At which biaxial strain in the (010) plane does the density of Ni3Sn2Bi2 (C2/m) reach 10.65 g/cm³, to within 0.02 g/cm³? Calculations with PBEsol in the unnamed code answer this. Calculations are limited to -3, -2, -1 and 0 %.

At 0 %, the first calculation gives 10.42 g/cm³. So far the result is too low. It is known that stretching a crystal usually lowers its density. The search therefore moves to -1 %, which gives 10.53 g/cm³. A straight line through the last two runs reaches the target at about -2.1 %. The nearest available setting, -2 %, gives 10.64 g/cm³. That meets the target of 10.65 g/cm³ within the tolerance, so no further runs are needed.